This report covers a search for the strain along [100] under uniaxial stress that gives TaNO (P2_1/c) a band gap of 2.050 eV within 0.006 eV, based on PBE calculations in CP2K 2026.2. Prior to these calculations, all structures had been relaxed with LDA. The search is confined to -0.75, 0, +0.75 and +1.5 %, since runs are possible at these settings only.

The first run, at 0 %, gives 1.972 eV. The result lies below the target. A second run at +0.75 % is made to find the direction and yields 2.014 eV. The last two runs, joined by a straight line, point to roughly +1.39 %. Run at +1.5 %: 2.054 eV. That meets the target of 2.050 eV within the set tolerance, so no further runs are needed.